Which of 14 crystals that contain lithium has a maximum zone-centre phonon frequency without LO shift of 341.2 cm⁻¹, to within 20.0 cm⁻¹? To answer this, the maximum zone-centre phonon frequency without LO shift is calculated candidate by candidate with r2SCAN, using the unnamed plane-wave code.

For each candidate, the mean nearest-neighbour distance is already known from previous calculations, as the table shows.

```
candidate,structure,mean nearest-neighbour distance (Å)
LiPbAs,P4_2/mmc,2.63
Li3PSe2S2,Fmm2,2.26
CaLiPb,P-6m2,3.01
LiCu2,CdI2 type,2.54
Sr2Li2SeSF2,P4mm,2.48
LiAuF6,R-3,1.92
LiGaS2,I-42d,2.32
LiNbO2,P6_3/mmc,2.12
Li2S,antifluorite,2.46
Li2CdSiSe4,I-4,2.40
LiAu,NiAs type,2.66
LiPbBO4,I-4,1.63
Li2MgZrO4,I-4m2,2.10
Li2Al2SeS3,C2,2.32
```

Since earlier results for crystals that contain lithium show a lower maximum zone-centre phonon frequency without LO shift mostly accompanying a larger mean nearest-neighbour distance, this relation serves as a guide in the search. As the first candidate we take LiCu2. Its maximum zone-centre phonon frequency without LO shift comes out at 396.1 cm⁻¹. This is too high, so the next candidate should have a larger mean nearest-neighbour distance. We choose LiAu, whose mean nearest-neighbour distance is 2.66 Å, and obtain 335.6 cm⁻¹. This lies within the tolerance around the target of 341.2 cm⁻¹, so this crystal is the one sought, found after two runs.